Reaching a target mean nearest-neighbour distance in YSc4N5 (C2/m) by varying the biaxial strain in the (001) plane

Goal: a mean nearest-neighbour distance of 2.2063 Å for YSc4N5 (C2/m), within 0.0001 Å, by choosing the biaxial strain in the (001) plane. Method: LDA, run in SIESTA 5.4.2. Only the settings -2, -1, 0, +1 and +2 % are open to us.

The search starts at -2 %, which gives 2.1899 Å. At this point the value is too low. A known fact helps here: stretching a crystal usually moves its atoms apart. It points the search toward -1 %. The value for -1 % is 2.1970 Å. By a linear estimate, the target lies at about +0.3 %. The nearest setting available is 0 %, which yields 2.2025 Å. Draw a straight line through the last two results. It meets the target near +0.7 %. We run the nearest setting, +1 %, and get 2.2063 Å. The target was 2.2063 Å. This result lies within the tolerance, so we stop after four runs.